Calculations with DD-RSH-CAM in VASP are used to find at which biaxial strain in the (001) plane the minimum direct gap of AlAs (zinc blende) comes to 2.96 eV, within 0.02 eV. All structures had first been relaxed using r2SCAN. The available settings are -1.5, -0.75, 0, +0.75 and +1.5 %. No other settings can be run.

The first run, at 0 %, gives 2.86 eV. This lies below the target. A second setting, -0.75 %, is tried to find the direction. The result is 2.90 eV. A linear estimate from the last two runs puts the target near -1.88 %. We run at -1.5 %, the closest setting, and get 2.95 eV. The result meets the target of 2.96 eV within the tolerance. The search ends after three runs.